Target: a minimum direct gap of 0.718 eV for GaIn3As2P2 (Amm2), within 0.009 eV. The setting varied is pressure, and each run is carried out with GLLB-SC in GPAW 26.7.0. Before these calculations, all structures had been relaxed with PBEsol. Runs are possible at 0, 0.5, 1 and 2 GPa and at no other setting.

A first calculation at 0.5 GPa returns 0.676 eV. Too low. A single run cannot indicate the direction of change, so we try 0 GPa next, which gives 0.626 eV. A straight line through the last two runs reaches the target at about 0.92 GPa. The nearest available setting is 1 GPa, which gives 0.723 eV. The result is close enough to 0.718 eV, and the search stops here after three runs.